## Which share of Sb replaced by P sets the volume per atom of YSb (rock salt) to a given value

Target: volume per atom of YSb (rock salt) equal to 25.27 Å³ within 0.30 Å³, varying share of Sb replaced by P. Method PET-OMAD-S, code UPET. The setting can only take the values 0, 25, 50, 75 and 100 %.

I began at 25 % and got 27.01 Å³. Above the target, and one run cannot tell which way to move. At 75 %: 23.79 Å³. The last two runs, joined by a straight line, reach the target at roughly 52 %. At 50 %, the nearest possible setting, the result is 25.48 Å³. This meets the target within the tolerance. Total: three runs.